Goal: a density of 5.426 g/cm³ for GaInSb2 (Cm), within 0.030 g/cm³, by varying the share of In replaced by Al. All runs use MACE-MPA-0 in MACE. Runs are possible only at 0, 25, 50, 75 and 100 %.

At 100 %, the first calculation gives 4.738 g/cm³. The value from the first run, made at an end of the range, is too low. The settings left all lie on one side. The next run uses 50 % and yields 5.099 g/cm³. From a straight line through the last two results, the target lies near 5 %. At 0 %, the closest available setting, the result is 5.415 g/cm³. This meets the target 5.426 g/cm³ within the tolerance. The search ends here, after three runs.